The question was which of 13 crystals of four elements had a formation energy of -1.418 eV/atom, within 0.100 eV/atom. The formation energy was calculated for one candidate at a time with PBEsol in Quantum ESPRESSO. Earlier calculations had given the volume per atom for each candidate, listed in the table below.

| candidate | volume per atom (Å³) |
|---|---|
| Zr6SiSnB (P-62c) | 19.2 |
| AgSbTeSe (R3m) | 24.8 |
| RbScTa2O6 (I-42m) | 12.2 |
| BaNbMnAs2 (I-4m2) | 21.8 |
| TaMnAlCo (F-43m) | 12.7 |
| YSc2Al2N5 (R3m) | 10.6 |
| NbPb2SbTe6 (P-3m1) | 33.3 |
| CaZrCu2S4 (Pc) | 17.1 |
| Y2ScInN4 (R-3m) | 13.1 |
| K2InCuCl6 (Fm-3m) | 24.6 |
| Sr2NbSnO6 (I4/m) | 13.6 |
| AlIn2P2N (Pm) | 19.6 |
| ScGaIn2N4 (P-42m) | 14.0 |

The search was guided by a trend seen earlier for crystals of four elements: where the volume per atom was larger, the formation energy was mostly higher as well. For the first candidate, AgSbTeSe, the result was -0.122 eV/atom. The result was too high, so a crystal with a smaller volume per atom was taken next: ScGaIn2N4, whose volume per atom is 14.0 Å³. It gave -0.560 eV/atom. A candidate with a smaller volume per atom was needed because the result was too high. RbScTa2O6, with 12.2 Å³, gave -2.614 eV/atom. From the last two results, a straight line gave a volume per atom of about 13.2 Å³ for the target. Y2ScInN4, at 13.1 Å³, was the nearest remaining crystal and gave -1.408 eV/atom. The search ended here, since this was the crystal that had been sought.